At what thickness of a hydrogen-capped film with (001) faces does the electron affinity of Ge (diamond) come to 3.24 eV, within a tolerance of 0.02 eV? This is settled by calculations at the PBE level in VASP. The calculations start from structures that had been relaxed with PBEsol. Calculations are, however, available only at 5.7, 7.1, 8.5 and 10 Å, so the answer must be drawn from these settings alone.

A first calculation at 10 Å produces 3.58 eV. At the extreme setting tried first, the value came out too high. This leaves only the settings on one side of it, and of these 7.1 Å is the next to be tried, yielding 3.42 eV. The last step went in the right direction but not far enough, so the next run is at 5.7 Å, further on. It gives 3.24 eV. The target of 3.24 eV is thereby met to within the tolerance, and the search stops here.

The runs described above are listed in the table below, in the order in which they were carried out.

```
thickness (Å)  electron affinity (eV)
10                               3.58
7.1                              3.42
5.7                              3.24
```